# The number of layers at which MgCdCl4 (C2/m) reaches a given minimum direct gap

The runs below search for the number of layers that gives MgCdCl4 (C2/m) a minimum direct gap of 6.26 eV, allowing 0.01 eV either way. They were done with PBE0 in the unnamed code. Structural relaxation was done beforehand with PBE+D3(BJ), and the values here were calculated on those structures. The data set contains runs for 1, 2, 3 and 5 layers, and for no other settings.

Starting at 1 layer, the calculation gives 6.43 eV. The search started at one end of the available settings. That first value is too high, so the remaining candidates all lie on one side, and 2 layers comes next. Its result is 6.26 eV. Since this falls within the tolerance, the search is complete.